Screening crystals of space group I4/mmm by formation energy

Which of 15 crystals of space group I4/mmm has a formation energy of -2.62 eV/atom, within 0.06 eV/atom? Candidates are calculated one at a time, using PET-MAD-S 1.6+D3(BJ) in UPET. Known values of the mean nearest-neighbour distance, from earlier calculations, are as follows:

| candidate | mean nearest-neighbour distance (Å) |
|---|---|
| Cs5Ca2As3 | 3.4541 |
| NaBrF | 2.2759 |
| Cs2Pb2BrCl5 | 3.0674 |
| Ca4CBr4 | 2.7810 |
| CsBrF | 2.5859 |
| Sc4AlN5 | 2.1217 |
| Ag5Cl4F | 2.5047 |
| Ag5I4F | 2.6454 |
| Cs4RbCa2As3 | 3.4404 |
| Sc3Al2N5 | 2.0909 |
| Sc4InN5 | 2.2191 |
| Ca4CCl4 | 2.6978 |
| Sc4GaN5 | 2.1676 |
| SnF4 | 1.9490 |
| Ca4CI4 | 2.9252 |

Among crystals of space group I4/mmm, a larger mean nearest-neighbour distance mostly goes with a higher formation energy. Earlier results show this. The choice of candidate follows it.

1. First up: Ca4CCl4, with a calculated formation energy of -1.86 eV/atom.
2. The value lies above the target. A candidate with a smaller mean nearest-neighbour distance is needed. Sc4AlN5, at 2.1217 Å, gives -2.09 eV/atom.
3. The result exceeds the target. So the search moves to a smaller mean nearest-neighbour distance, picking SnF4 (1.9490 Å). The result is -2.65 eV/atom.

The result matches -2.62 eV/atom. This crystal is the answer.